**Searching crystals that contain barium for a wanted elastic constant C11**

Problem: which of 13 crystals that contain barium has an elastic constant C11 of 102.1 GPa, within 10.0 GPa? The elastic constant C11 is calculated with LDA in GPAW, one candidate at a time.

Earlier calculations give the following values of formation energy for the candidates.

| candidate | formation energy (eV/atom) |
|---|---|
| BaCa2Sb2 (P-3m1) | -1.09 |
| BaPdAs (P-6m2) | -0.94 |
| BaZrO3 (cubic perovskite) | -3.68 |
| BaIn3 (Cu3Au type) | -0.30 |
| BaNaAs (P-6m2) | -0.75 |
| BaAgAs (P-6m2) | -0.79 |
| BaLiBi (P6_3/mmc) | -0.91 |
| Ba2SnS3 (P-3m1) | -1.61 |
| Ba2PI (R-3m) | -1.60 |
| BaTiO3 (cubic perovskite) | -3.48 |
| BaTiO3 (R3m) | -3.48 |
| BaSnO3 (cubic perovskite) | -2.58 |
| Ba2ZrSnO6 (Fm-3m) | -3.16 |

For crystals that contain barium, earlier results suggest that a higher formation energy mostly comes with a lower elastic constant C11. The candidates are picked with this in mind. First comes Ba2PI. Its elastic constant C11 is 56.8 GPa. Too low. Next is Ba2SnS3, chosen for its lower formation energy of -1.61 eV/atom, and it gives 87.8 GPa. Below the target: a lower formation energy is needed, and BaSnO3, at -2.58 eV/atom, gives 308.6 GPa. Based on the results so far and the search rule, the formation energy of the wanted crystal should lie between -2.58 eV/atom and -1.61 eV/atom. None of the untried candidates has a value there, so the search stops without a result. The closest value, 87.8 GPa, belongs to Ba2SnS3.